Which of the crystals that contain palladium comes closest to a target density of states at the Fermi level?

Calculations with PBE in the unnamed code, one candidate at a time, are used to find which of 13 crystals that contain palladium has a density of states at the Fermi level of 0.79 states/eV per atom, within 0.04 states/eV per atom.

We start from known values. The volume per atom of each candidate has been calculated before, and the table shows the results.

| candidate | structure | volume per atom (Å³) |
|---|---|---|
| CuPdSi4 | R-3m | 15.74 |
| CuAgPd2 | C2/m | 15.11 |
| PdF2 | rutile | 14.15 |
| Cd4Pd3 | C2/m | 21.12 |
| NiPd | R-3m | 13.36 |
| ZnCoPdPt | Pmm2 | 14.04 |
| Co3Ni2Pd5 | Cmmm | 13.31 |
| Pd4SiGe3 | R3 | 15.79 |
| MnFe2Co2NiPdPt | R3m | 12.99 |
| Al2GaPd2Pt | Cmmm | 14.79 |
| FeCoPd2 | P4/mmm | 13.58 |
| PdPtIr2Si4 | Pm | 14.88 |
| Ni2PdPtSi4 | Pm | 13.76 |

Since earlier results for crystals that contain palladium show the density of states at the Fermi level mostly falling as the volume per atom rises, we choose candidates with this in mind.

Our first choice is ZnCoPdPt, which gives 0.87 states/eV per atom.

Since the value is too high, we look for a larger volume per atom. PdF2, at 14.15 Å³, gives 0.79 states/eV per atom.

The result fits the target of 0.79 states/eV per atom, so this is the crystal we wanted. In all, the search took two runs.